This search looks for the strain along [11-20] under uniaxial stress at which Ta5MoC3N3 (P3m1) reaches a transverse strain of 0.518 %, within 0.050 %. I ran the calculations with PET-OMat-S in UPET 0.3.1. Only the settings -2, -1, +1 and +2 % are open to me for calculations.

I started at -1 % and obtained 0.263 %. At this point the result is too low. I know that a crystal that is stretched in one direction usually shrinks across it, so the next setting to try is -2 %. It gave 0.535 %. The result lies within the tolerance of the target, so no further runs are needed.